**Finding the share of Ti replaced by Zr that gives TiOs (CsCl type) a desired shear modulus**

The question here is at which share of Ti replaced by Zr the shear modulus of TiOs (CsCl type) reaches 119.23 GPa, within 1.00 GPa. Calculations with PET-OMAD-S in UPET are used to answer it. Calculations are available only at the following settings: 0, 33.3, 66.7 and 100 %.

We begin at 100 % and obtain 93.56 GPa. The opening run was placed at the edge of the range of settings. Its result fell short of the target, which leaves only the settings on one side to explore. Moving to 66.7 % gives 96.50 GPa. The last step went the right way but not far enough, so we go on to 33.3 %, which gives 103.69 GPa. Since the last step helped but fell short, we take a further step to 0 %, which gives 119.24 GPa. Since this agrees with 119.23 GPa within the tolerance, the search is complete after four runs.